The aim is to establish, by r2SCAN calculations in the unnamed code, the biaxial strain in the (001) plane at which the strain normal to the plane of NbSbO4 (Pna2_1) equals -0.23 % to within 0.05 %. For this study, calculations are possible at -1, -0.5, +0.5 and +1 % and at no other setting.

Starting at +1 %, the value obtained is -0.41 %. With the current result too low, the search moves to +0.5 %, because a crystal that is stretched in a plane usually gets thinner across it. The new value is -0.20 %. This is within tolerance of the target, so the search ends after two runs.